# Which of the crystals of space group P6/mmm has the wanted density

We search 12 crystals of space group P6/mmm for one with a density of 3.079 g/cm³, within 0.400 g/cm³. One candidate at a time is calculated with PBE in the unnamed plane-wave code. We already know the mean atomic mass of each candidate. These values are listed here.

| candidate | mean atomic mass (u) |
|---|---|
| CaZn7 | 62 |
| AgIr2 | 164 |
| Ba2BCl | 80 |
| Si3Ge2 | 46 |
| ZrB | 51 |
| MgSi4N | 25 |
| V | 51 |
| BAs5 | 64 |
| TaTl | 193 |
| HgH3 | 51 |
| TaF | 100 |
| Si5S | 29 |

To decide which candidate to try, we use what is known about crystals of space group P6/mmm. Earlier results show that those with a higher mean atomic mass mostly have a higher density.

The first candidate is ZrB. Its density comes out as 4.634 g/cm³. Too high. Following the rule of thumb, we pick Si5S, with a lower mean atomic mass of 29 u. The result is 3.114 g/cm³. The value is within the tolerance. This crystal is therefore the one sought, and the search ends after two runs.